The goal here is to find the thickness of a film with (10-10) faces at which InAs (wurtzite) has an electron affinity of 3.81 eV, within 0.04 eV. We answer this with HSE06+D3(BJ), using VASP 6.6.1. The structures used here come from an earlier relaxation with r2SCAN, not with the method of the present calculations. Calculations are available at 3.7, 7.4, 11.2 and 14.9 Å and at no other settings.

A first calculation at 3.7 Å yields 3.38 eV.

The first run was made at an extreme setting, and the result was below the target. This leaves settings on one side only. We therefore try 11.2 Å next and obtain 4.02 eV.

Between 3.7 Å and 11.2 Å, the value passes the target. So the next run is at 7.4 Å, and it yields 3.82 eV.

Since this is close enough to 3.81 eV, the search is complete.

For reference, the following table collects every run from this section in the order they were made.

```
thickness (Å)	electron affinity (eV)
3.7	3.38
11.2	4.02
7.4	3.82
```